Which of 13 crystals of three elements has a mean nearest-neighbour distance of 2.692 Å, within 0.030 Å? To answer this, the mean nearest-neighbour distance is calculated for one candidate at a time with r2SCAN in the unnamed plane-wave code.

Known values of mean atomic mass for the candidates are as follows.

```
candidate          mean atomic mass (u)
Zn3PbS4 (P3m1)                     66.4
Ge2SeS3 (R-3m)                     53.4
Sr3V2O8 (R-3m)                     37.9
Na3CrF6 (P-31c)                    23.5
In8Ni3Ag (P422)                   100.2
Ca2PtO4 (Pbam)                     48.5
HfGeO4 (I4_1/amd)                  52.5
Ir3SiO8 (Immm)                     61.1
TiTaRu2 (Heusler)                 107.7
ZrHf2N (Cmmm)                     115.6
Hf3SnO8 (Amm2)                     65.2
Ti3Mo3Si4 (Amm2)                   54.4
W2SiGe3 (Amm2)                    102.3
```

Earlier results for crystals of three elements show that those with a higher mean atomic mass mostly have a larger mean nearest-neighbour distance. This trend, which holds for crystals of three elements, guides the choice of candidates. Beginning with Na3CrF6, the result is 2.016 Å. This is too low, so the next candidate has a higher mean atomic mass: In8Ni3Ag, with 100.2 u. It gives 2.705 Å. The search therefore ends here, after two runs, with this crystal as the answer.